The aim is to find the biaxial strain in the (0001) plane at which the strain normal to the plane of V2Se3S (P3m1) comes to 0.62 %, within 0.10 %. Calculations with PBE+D3(BJ) in GPAW are used for this. The runs are restricted to the settings -2, -1, +1 and +2 %. Intermediate values cannot be computed.

The first run, at −2 %, gives 1.22 %. As a crystal that is stretched in a plane usually gets thinner across it, and the present result is too high, the setting +1 % lies on the appropriate side. Its run gives −0.59 %. A linear estimate through the two latest runs gives about −1.0 %. The run at the nearest setting, −1 %, yields 0.67 %. The result lies within the tolerance of the target value, so the search is complete after three runs.